To answer at which biaxial strain in the (0001) plane the density of ZnInNiSb (P3m1) reaches 7.40 g/cm³ within 0.01 g/cm³, runs with PBE in VASP are carried out. Within this work, runs are possible at 0, +0.5, +1 and +1.5 % and at no other settings.

A first run is made at +1 % and gives 7.45 g/cm³.

It is known that stretching a crystal usually lowers its density. With the present value too high, the next run therefore uses +1.5 %, which yields 7.40 g/cm³. Here the tolerance is met, and the search stops after two runs in total.